Here's the question. At what pressure does the band gap of ZnPb2F6 (I4/mmm) reach 3.815 eV, within 0.020 eV? We answer it with rVV10 calculations in the unnamed code. We can't pick any setting we like. We can run at 0, 2.5, 5 and 7.5 GPa, and only there.

We start at 5 GPa. That gives 3.696 eV. That's too low. One run doesn't tell us which way to go. So we try 7.5 GPa next. It gives 3.810 eV. That is within the tolerance. We stop here.